The aim is to find the biaxial strain in its plane that gives Hf3TeS5 (single layer) a film height of 3.14 Å, to within 0.01 Å. Runs with PBE in CP2K settle the question. Runs are available only at the following settings: 0, +1.5, +3 and +6 %.

The first calculation is done at +3 % and comes out at 3.24 Å. The value is above the target, and a single run cannot tell the direction. A second run at +6 % gives 3.14 Å. That falls within the tolerance, which completes the search in two runs.